Goal: a maximum zone-centre phonon frequency without LO shift of 275.4 cm⁻¹, within 10.0 cm⁻¹. Candidates: 17 crystals of two elements. Method: PBEsol in the unnamed plane-wave code, one candidate per run. Earlier calculations give the volume per atom of each candidate. The table lists them.

```
candidate           volume per atom (Å³)
HgS (R3m)                         25.367
MgF2 (rutile)                     10.983
BaAu5 (P6/mmm)                    22.364
HfO2 (Pca2_1)                     11.020
InSn3 (I-42d)                     26.609
Si3Sn (R3m)                       23.318
Au3Pt (Cu3Au type)                16.465
BaGe5 (P6/mmm)                    22.022
CaF2 (Pnnm)                       15.680
TaRh (P4/mmm)                     15.376
Sc3O (P6_322)                     17.270
ZnS (wurtzite)                    19.225
La2Se3 (P-3m1)                    28.820
InSb (zinc blende)                34.624
CdS (R3m)                         24.707
InP (P4_2/mnm)                    26.788
GaP (wurtzite)                    20.098
```

For crystals of two elements, those with a larger volume per atom mostly have a lower maximum zone-centre phonon frequency without LO shift. This guides the choice. We begin with CdS and get 294.7 cm⁻¹. Above the target. The next candidate, HgS, has a larger volume per atom of 25.367 Å³. It gives 280.5 cm⁻¹. This crystal matches the target. The search ends.